Among 11 films with (100) faces, I wanted one with an ionisation energy of 6.56 eV, to within 0.10 eV. The ionisation energy was calculated with HSE06@PBE in GPAW for one candidate at a time. Structure relaxation was done earlier with LDA, and I kept those structures here. From earlier calculations I have the band gap for every candidate:

| candidate | crystal structure | film | band gap (eV) |
|---|---|---|---|
| In3AsP2(100) | Imm2 | 6.3 Å | 1.060 |
| Li3AlGa2O6(100) | C2/m | 8.6 Å | 3.865 |
| KAuCl4(100) | I4/mcm | 10.6 Å | 2.924 |
| Cd2SeS(100) | Pmn2_1 | 6.3 Å | 2.807 |
| SiGe4(100) | C2/m | 11.4 Å, H-capped | 1.634 |
| Li2LuCl5(100) | I4/m | 4.0 Å | 3.596 |
| Li2HfO3(100) | C2/m | 14.0 Å | 6.033 |
| HfSnO4(100) | Cmmm | 10.1 Å | 2.914 |
| ZrO2(100) | P4_2/nmc | 7.1 Å | 5.297 |
| RbGaBrF3(100) | – | 7 Å, Br at the surface | 5.492 |
| Zr2TeSO2(100) | P2_1 | 17.4 Å | 2.108 |

The choice follows a trend seen earlier among films with (100) faces, where a larger band gap mostly goes with a higher ionisation energy.

1. I started with HfSnO4(100), which gives 8.45 eV.
2. Too high. I moved to In3AsP2(100), whose band gap is smaller at 1.060 eV, and got 5.45 eV.
3. Linear estimate: band gap of about 1.746 eV. Nearest candidate left: SiGe4(100) (1.634 eV), result 4.90 eV.
4. SiGe4(100) broke the rule of thumb, moving away from the target, so band gap is only a rough guide. The search continued. To bring the value up I chose Cd2SeS(100), with a larger band gap (2.807 eV). It gives 6.50 eV.

This crystal is the match, and the search is finished after four runs.